## Identifying a crystal with the required maximum instantaneous d-shell moment from among crystals that contain nickel

We require a crystal, from 16 crystals that contain nickel, whose maximum instantaneous d-shell moment is 2.73 μB (tolerance 0.08 μB). Each candidate is calculated in turn with w2dynamics at the PBEsol+DMFT level. The geometries used here are those obtained from an earlier relaxation with PBEsol. DMFT describes the paramagnet at 600 K.

For each candidate, the maximum lasting d-shell moment from previous calculations is tabulated below.

```
candidate      structure  max. lasting moment of a d shell (μB)
NiS            rock salt                                  0.183
In4Ni             I4_1/a                                  0.046
Co3Ni4Pt            P2/m                                  1.118
FeNiP              P-62m                                  0.983
NiSe2               Pa-3                                  0.185
MnNi7               Cmmm                                  3.387
CoNi5               C2/m                                  1.286
Mn4Al5Ni          P4/mmm                                  2.255
CrNiGe          P6_3/mmc                                  2.342
Al4Co3Ni2Ru3        P2/m                                  0.408
Co3Ni2             P-3m1                                  0.749
Co5Ni4            I4/mmm                                  0.944
Fe2NiPd5          I4/mmm                                  2.941
InNi4Sn2Sb        I4/mmm                                  0.079
ZnNi3         Cu3Au type                                  0.225
Co2NiRh             Pmm2                                  0.906
```

In crystals that contain nickel, earlier calculations show the maximum instantaneous d-shell moment tending to be larger when the maximum lasting d-shell moment is larger. Candidates are chosen with this in mind.

1. The first calculation, for CoNi5, yields 1.75 μB.
2. The value falls short of the target. We therefore moved to Mn4Al5Ni, whose maximum lasting d-shell moment is larger at 2.255 μB, and obtained 2.75 μB.

That identifies the crystal sought. The search is complete after two runs.